# The pressure at which Au2Bi (cubic Laves) reaches the density I was after

Using PBE in Quantum ESPRESSO, I looked for the pressure at which the density of Au2Bi (cubic Laves) equals 15.423 g/cm³ to within 0.010 g/cm³. The settings available to me were limited to 0, 0.5, 1 and 1.5 GPa.

My first run, at 0 GPa, gives 15.208 g/cm³. So far the value was too low. It is well established that pressure raises the density, so the next setting to try was 1 GPa, and it gave 15.352 g/cm³. Fitting a straight line to the last two runs points to about 1.49 GPa. The nearest setting, 1.5 GPa, gives 15.422 g/cm³. That is close enough to the target of 15.423 g/cm³, so the search ends after three runs.